Which share of Eu replaced by Ba gives EuO (rock salt) a Poisson's ratio of 0.258, within 0.003? We address this with PBE calculations in the unnamed code. Calculations are available only at 0, 25, 50, 75 and 100 %.

At 100 %, the first calculation yields 0.282.

A value that is too high results from the first, extreme setting. Only the settings on one side stay in play. 75 % follows and gives 0.271.

The last two runs define a straight line. This line meets the target at about 45 %. We use 50 %, the nearest available setting, and obtain 0.260.

The target, 0.258, is thus met within the tolerance. In total the search took three runs.

All runs are listed below in the order in which they were made.

<table>
<tr><th>share replaced (%)</th><th>Poisson's ratio</th></tr>
<tr><td>100</td><td>0.282</td></tr>
<tr><td>75</td><td>0.271</td></tr>
<tr><td>50</td><td>0.260</td></tr>
</table>